Here the question is at what biaxial strain in the (0001) plane the mean nearest-neighbour distance of LaYAl2O6 (R32) comes to 1.9846 Å within 0.0009 Å, and it is answered by LAK calculations run in VASP 6.6.1. Runs are restricted to -1.5, -1, -0.5 and 0 %.

The first run, at -0.5 %, gives 1.9961 Å. Given that stretching a crystal usually moves its atoms apart, and that the value so far is too high, the next setting is -1 %. It gives 1.9904 Å. Joining the last two runs by a straight line gives an estimate of about -1.51 %, and the closest setting that can be used, -1.5 %, gives 1.9846 Å. With 1.9846 Å at -1.5 %, the target is met after three runs.